Which pressure gives Ni6Ge2P (P-62m) a density of 8.75 g/cm³? We accept any result within 0.01 g/cm³. To find out, we run PBEsol calculations in Quantum ESPRESSO. Keep in mind that only a few settings are available. They are 0, 2, 4 and 6 GPa.

We begin at 0 GPa. The first run gives 8.59 g/cm³. The current value is too low. Here the physics helps, since pressure raises the density. The next setting is therefore 2 GPa. It gives 8.67 g/cm³.

A linear estimate from the last two runs points to about 4.0 GPa. We cannot use that exact value. The closest setting is 4 GPa, and it gives 8.75 g/cm³. This result is within the tolerance. No more runs are needed.